Target: a density of 6.901 g/cm³ for SrHfO3 (R-3), within 0.010 g/cm³. Parameter: biaxial strain in the (0001) plane. Method: r2SCAN in the unnamed code. Only the settings -1, 0, +1 and +2 % can be run.

At 0 %, the calculated value is 7.051 g/cm³. Given that the present value is too high and that stretching a crystal usually lowers its density, the appropriate next setting is +1 %. It gives 6.973 g/cm³. The linear estimate is +1.9 %. The next run is therefore at +2 %, and it gives 6.895 g/cm³. The deviation from the target is within the tolerance, which ends the search.